We want the biaxial strain in the (010) plane at which SiGe4SnPb2 (Amm2) has a mean nearest-neighbour distance of 2.5752 Å, give or take 0.0008 Å. To find it we run SevenNet-l3i5 calculations with SevenNet 0.13.0. Keep in mind, though, that runs are possible at -1.5, -0.75, 0, +0.75 and +1.5 % and nowhere in between.

First we try 0 %. That gives 2.5710 Å. What we have so far is too low. Physics helps here: stretching a crystal usually moves its atoms apart. Following that, the next setting is +1.5 %, and it gives 2.5802 Å.

Drawing a straight line through the last two points puts the target near +0.68 %, so we go to +0.75 %, the closest available setting, and get 2.5754 Å. That is within the tolerance of the target, so the search stops here.